Calculations with PBE, run in PySCF 2.15.1, are used to find the biaxial strain in its plane at which GeSe (single layer) has a minimum direct gap of 1.05 eV to within 0.01 eV. Before the calculations, the structures were relaxed using PBEsol. Only the following settings can be calculated: -0.8, 0, +0.8 and +1.6 %.

The search starts at +0.8 %, which gives 0.98 eV. This lies below the target, and one point gives no direction. A second run at +1.6 % returns 1.05 eV. The result is close enough to the target, and no further runs are needed.